The aim is to find, among 12 crystals that contain gallium, a crystal whose band gap is 2.8 eV to within 0.1 eV. The band gap was computed with PBE+D3 in CP2K 2026.2, one candidate at a time.

Earlier calculations give the volume per atom of every candidate. These values are collected in the table below.

\begin{tabular}{lr}
\hline
candidate & volume per atom (Å³) \\
\hline
AlGa2InAs4 (P-4m2) & 24.68 \\
Ga2SbAs (P3m1) & 26.57 \\
LiGaSeS (Cm) & 21.37 \\
AlGa6InAs6P2 (Cm) & 23.36 \\
GaIn5Sb5As (Cm) & 33.66 \\
GaInTe3 (P6\_3/mmc) & 32.57 \\
Al6GaN7 (R3m) & 10.67 \\
Al2GaInP4 (Pm) & 21.88 \\
Ga4InP5 (I-4m2) & 21.67 \\
Ga6Sb5N (Cm) & 26.10 \\
GaN (zinc blende) & 11.71 \\
AlGa2SbAs2 (I-4m2) & 25.35 \\
\hline
\end{tabular}

Among crystals that contain gallium, a larger volume per atom mostly goes with a smaller band gap, according to earlier results. This guides which candidate to try next.

A first calculation for Ga2SbAs gives 0.0 eV. This is below the target, so we turned to Al6GaN7, whose volume per atom of 10.67 Å³ is smaller. Its result is 2.8 eV. The target of 2.8 eV is met by Al6GaN7, with 2.8 eV. The search needed two runs.